**Finding the biaxial strain in the (001) plane at which Cu2GeSe3 (Imm2) has a given in-plane stress**

Exercise: at which biaxial strain in the (001) plane does the in-plane stress of Cu2GeSe3 (Imm2) reach −0.63 GPa, within 0.07 GPa? We answer this with calculations using PET-MAD-S 1.6 in UPET 0.3.1. The runs can be done at -1, -0.5, +0.5 and +1 %. No other settings are possible.

We start at +0.5 %. The result is 0.33 GPa. We have a value that is too high. It is known that more stretching needs more tensile stress. This points to −1 % as the next setting. That run gives −0.68 GPa.

This value is close enough to the target of −0.63 GPa. The search stops here. The exact target of −0.63 GPa would lie at about −0.926 %, by interpolation between the runs.